We look for a crystal among 13 crystals of space group Cm that contain oxygen whose density is 5.9 g/cm³, to within 0.2 g/cm³. Each candidate is calculated separately with PBE, using VASP. Before the search, the mean atomic mass of each candidate is available. The values are these:

```json
[
  {"candidate": "Ti4SN4O", "mean atomic mass (u)": 29.56},
  {"candidate": "TaVO5", "mean atomic mass (u)": 44.56},
  {"candidate": "Y2TaSbO8", "mean atomic mass (u)": 50.71},
  {"candidate": "ScAl2GaO6", "mean atomic mass (u)": 26.46},
  {"candidate": "MgZn5O6", "mean atomic mass (u)": 37.27},
  {"candidate": "ZrSi2SnSO7", "mean atomic mass (u)": 34.18},
  {"candidate": "Hf2TiPb3O9", "mean atomic mass (u)": 78.03},
  {"candidate": "Mg3ZnCdO5", "mean atomic mass (u)": 33.07},
  {"candidate": "Lu2SiGeO7", "mean atomic mass (u)": 51.15},
  {"candidate": "HfIn2SiO7", "mean atomic mass (u)": 49.84},
  {"candidate": "Mg3BeO4", "mean atomic mass (u)": 18.24},
  {"candidate": "Tl6BiSbO6", "mean atomic mass (u)": 118.07},
  {"candidate": "Y3ScZrHfO10", "mean atomic mass (u)": 46.34}
]
```

For crystals of space group Cm that contain oxygen, earlier results indicate that the density is mostly higher when the mean atomic mass is higher. The next candidate is chosen with this in mind.

The first calculation, for Tl6BiSbO6, gives 7.8 g/cm³. Since we are above the target, we move to a lower mean atomic mass. Hf2TiPb3O9, at 78.03 u, gives 9.3 g/cm³. Against expectation, the value for Hf2TiPb3O9 moved away from the target. We keep in mind that the mean atomic mass is only a rough guide and carry on. We are above the target and go to a lower mean atomic mass: the calculation for Mg3ZnCdO5, with a mean atomic mass of 33.07 u, yields 4.2 g/cm³. The last two results, on a straight line, point to a mean atomic mass of roughly 48.06 u. Among those left, Y3ScZrHfO10 is closest (46.34 u). Result: 5.0 g/cm³. Linear estimate from the last two points: a mean atomic mass of about 61.27 u. The closest remaining candidate is Lu2SiGeO7, at 51.15 u, and it yields 6.4 g/cm³. We are above the target and go to a lower mean atomic mass: the calculation for HfIn2SiO7, with a mean atomic mass of 49.84 u, yields 5.9 g/cm³. This crystal is therefore the one we were looking for, and the search ends after six runs.